### Dependence of the uniaxial stress of PtSn4 (Ccce) on the strain along [001] under uniaxial stress

This section determines the strain along [001] under uniaxial stress that brings the uniaxial stress of PtSn4 (Ccce) to 1.2 GPa, to within 0.2 GPa, using PET-MAD-S 1.6 as implemented in UPET 0.3.1. Calculations are available only at the settings -3, -1.5, +1.5 and +3 %.

The search begins at +3 %, where the result is 2.3 GPa. At this stage the value was too high. It is known that more stretching needs more tensile stress. The search therefore turned to +1.5 %, and the result was 1.1 GPa. The result falls within the tolerance, which ends the search after two runs. Between the runs, an interpolated estimate gives about +1.62 % as the setting for exactly 1.2 GPa.